At which thickness of a film with (110) faces does the work function of TaVC2 (P4/mmm) come to 4.025 eV, within 0.010 eV? Calculations with PBEsol, performed in GPAW 26.7.0, are used to answer this. Prior to these calculations, all structures were relaxed with PBE. Only the following settings can be evaluated: 4.4, 6.5, 8.7 and 10.9 Å.

A first calculation at 8.7 Å yields 3.982 eV. Since the result falls short of the target and the direction is not yet known, a further run is made at 6.5 Å, giving 3.918 eV.

The step proved to be in the wrong direction. A run at 10.9 Å, on the opposite side, yields 4.030 eV. The result agrees with the target of 4.025 eV within the tolerance, so no further runs are needed.

A summary of the runs, arranged in the order in which they were made, is given in the following table.

| thickness (Å) | work function (eV) |
|---|---|
| 8.7 | 3.982 |
| 6.5 | 3.918 |
| 10.9 | 4.030 |